Our task is to find the share of As replaced by P that brings the mean nearest-neighbour distance of GaAs (zinc blende) to 2.425 Å, within 0.005 Å. Each trial is a calculation with PBE+D3(BJ), run in GPAW. Runs can only be made at 0, 25, 50, 75 and 100 %.

The first run, at 50 %, gives 2.408 Å. We are below the target so far. To learn which way to go, we calculate at 0 % as well, which gives 2.469 Å. Drawing a straight line through the last two results, we expect the target near 36 %. We run at 25 %, the closest setting available, and obtain 2.424 Å. That value is near enough to the target, so we stop after three runs.